# Which of the films that contain indium reaches the wanted surface energy

This workflow searches 12 films that contain indium for one whose surface energy equals 0.5 J/m² to within 0.1 J/m², calculating candidates one after another with PBE in Quantum ESPRESSO.

Each candidate's mean nearest-neighbour distance has been calculated before, and the table below summarizes these results.

| candidate | crystal structure | film | mean nearest-neighbour distance (Å) |
|---|---|---|---|
| AlGaIn2N4(010) | Cm | 6.7 Å | 1.9391 |
| InP(001) | rock salt | 8.2 Å | 2.7303 |
| GaInAsP(11-20) | P3m1 | 8.3 Å | 2.4390 |
| Sc2AlInN4(010) | C2/m | 4.8 Å | 2.0303 |
| ScInN2(10-10) | R-3m | 4.7 Å | 2.0873 |
| InBi(001) | P4/nmm | 10.0 Å | 3.1025 |
| AlIn4P5(100) | I-4 | 9.3 Å | 2.4967 |
| ZrInCN(110) | P4/mmm | 9.3 Å | 2.2123 |
| AgInTe2(11-20) | R3m | 7.0 Å | 2.7619 |
| AlInCu2Se4(11-20) | P-3m1 | 5.9 Å | 2.4082 |
| LiInO2(001) | I4_1/amd | 9.5 Å | 2.1767 |
| In3Ru(001) | P4_2/mnm | 11.1 Å | 2.7018 |

Since, among films that contain indium, the surface energy has mostly been lower where the mean nearest-neighbour distance is larger, the workflow takes this into account when choosing the next candidate. For AgInTe2(11-20), the first crystal calculated, the surface energy is 0.2 J/m². The result falls short of the target, so the search moves to InP(001), whose mean nearest-neighbour distance of 2.7303 Å is smaller. It gives 0.4 J/m². This crystal is therefore the one the search was looking for, and the search ends after two runs.